Goal: a lattice parameter a of 5.2449 Å for ZrTiO4 (P2_1/m), within 0.0070 Å, by varying the pressure. All runs use PET-OMat-S in UPET 0.3.1. Each run must use one of the following settings: 0, 2.5, 5 and 10 GPa.

The first run, at 0 GPa, gives 5.3718 Å. So far the value is too high. Given that pressure usually shortens the lattice parameters, 5 GPa is run next and produces 5.2955 Å. The linear estimate from the last two runs is about 8.3 GPa. The next run uses the nearest available setting, 10 GPa, and gives 5.2403 Å. The tolerance is met, which completes the search after three runs.

The table below lists all runs described above, in the order in which they were made.

```
pressure (GPa)   a (Å)
0               5.3718
5               5.2955
10              5.2403
```